Question: at which biaxial strain in the (100) plane does the in-plane stress of TiRuO4 (P-42_1m) reach 2.279 GPa, within 0.200 GPa? Calculations with r2SCAN in VASP are used to answer it. The settings at which a run can be performed are -1, -0.5, +0.5 and +1 %, and no intermediate values are available.

The first run, at -0.5 %, gives -1.095 GPa. The current value is too low. Since more stretching needs more tensile stress, the next run moves to +0.5 %, which gives 1.149 GPa. A straight line through the two latest results gives about +1.00 %. The nearest setting that can be used is +1 %. It gives 2.321 GPa. The target is met at +1 %, with 2.321 GPa, after three runs.